9 crystals of three elements are candidates. Target band gap: 6.506 eV, within 0.200 eV. Each is calculated in turn with M06-SX in VASP.

The mean nearest-neighbour distance of each candidate is known from earlier calculations.

| candidate | structure | mean nearest-neighbour distance (Å) |
|---|---|---|
| CaTiF6 | Fm-3m | 1.92 |
| Zr3HfO8 | I-42m | 2.06 |
| Zn3Se2S | P3m1 | 2.39 |
| Cd3Se2S | P3m1 | 2.59 |
| InAgS2 | I-42d | 2.49 |
| CaHfF6 | Fm-3m | 2.03 |
| ScInN2 | P4/nmm | 2.25 |
| ZrHf3O8 | I-42m | 2.04 |
| ScGaN2 | P4/nmm | 2.04 |

The choice is guided by earlier results for crystals of three elements: where the mean nearest-neighbour distance is larger, the band gap is mostly smaller.

1. Run 1 is ScInN2, with band gap at 1.859 eV.
2. The result is too low, so CaTiF6 follows, its mean nearest-neighbour distance smaller at 1.92 Å. Result 7.904 eV.
3. The last two results, joined by a straight line, reach the target at a mean nearest-neighbour distance of approximately 2.00 Å. The next candidate is therefore CaHfF6 (2.03 Å), giving 10.317 eV.
4. Contrary to the guide, CaHfF6 is further off. Mean nearest-neighbour distance alone does not set the result. Continuing. To bring the result down, Zr3HfO8 was tried, having a larger mean nearest-neighbour distance of 2.06 Å. It gives 6.530 eV.

This crystal lies within tolerance of the target, and the search is complete.